### Tuning the biaxial strain in the (100) plane to reach a chosen band gap in Si2As2O (Cmc2_1)

The goal is a band gap of 0.949 eV for Si2As2O (Cmc2_1), within 0.006 eV. We look for the biaxial strain in the (100) plane that gives it. The runs use PBEsol in VASP. There are runs at -2.25, -1.5, -0.75 and 0 %. Those are the only settings we can use.

Start with -2.25 %. The value comes out at 0.867 eV.

At the extreme setting used first, the computed value is too low. The remaining settings lie on a single side, and -0.75 % is taken next. It gives 0.953 eV. That result falls inside the tolerance. The search ends here, with two runs in total.